A crystal with a prescribed Debye temperature from among crystals that contain zirconium

Which of 11 crystals that contain zirconium reaches a Debye temperature of 290.1 K, within 10.0 K? To answer this, I computed the Debye temperature of one candidate at a time with MACE-MPA-0+D3(BJ) in MACE 0.3.16. For all candidates the mean atomic mass is available beforehand. I list it in the following table.

| candidate | mean atomic mass (u) |
|---|---|
| ZrHfTiGeO8 (I-4) | 43.18 |
| ZrNiSn (half-Heusler) | 89.54 |
| ZrPtSn (half-Heusler) | 135.00 |
| BaZr2PbO6 (Pmm2) | 62.30 |
| Ba3Zr2TiO9 (P-3m1) | 52.42 |
| ZrPdSn (half-Heusler) | 105.45 |
| Zr3Hf3S2N6O (Cm) | 64.89 |
| SrZrO3 (cubic perovskite) | 45.37 |
| BaCaZr2O6 (Fm-3m) | 45.59 |
| Zr5HfN6O3 (Cm) | 51.11 |
| ZrHfN2O (Cm) | 62.75 |

The choice of candidates was guided by earlier results for crystals that contain zirconium, in which a higher mean atomic mass was mostly accompanied by a lower Debye temperature.

The first candidate was BaCaZr2O6, for which I obtained a Debye temperature of 557.0 K. Since the result is above the target, the next candidate was ZrPtSn, with a higher mean atomic mass of 135.00 u. This gave 276.8 K. This is too low, so I turned to a crystal with a lower mean atomic mass: ZrPdSn, whose mean atomic mass is 105.45 u. It gave 289.8 K. The crystal thus meets the criterion, and the search was complete after three runs.